## Locating a crystal with a specified minimum direct gap among crystals that contain sulfur

This search aimed to find, among 11 crystals that contain sulfur, one whose minimum direct gap came within 0.040 eV of 1.365 eV. Each candidate was calculated in turn with BLYP using SIESTA. The structures used here had previously been relaxed with r2SCAN.

The following table lists the known mean atomic mass of each candidate.

| candidate | structure | mean atomic mass (u) |
|---|---|---|
| Pb5Te2SeS2 | I4mm | 143 |
| SrAgSF | P4/nmm | 62 |
| SrAgSBr | P4/nmm | 77 |
| MgZnCd2S4 | P3m1 | 55 |
| NaYS2 | R-3m | 44 |
| SrAgSCl | P4/nmm | 66 |
| SrAgHS | P4/nmm | 57 |
| InS | Pnnm | 73 |
| Cd5Se2S3 | R3m | 82 |
| BiSI | Pnma | 123 |
| SnPb4Te3S2 | R-3m | 139 |

In selecting candidates, I relied on the trend found earlier for crystals that contain sulfur: those with a higher mean atomic mass mostly showed a smaller minimum direct gap.

The first candidate was MgZnCd2S4, whose minimum direct gap came out as 1.654 eV. Since the result was too high, the next candidate was chosen with a higher mean atomic mass. This was SrAgSCl (66 u), which gave 1.383 eV. It was thus the crystal the search had aimed at, and no further candidates were examined.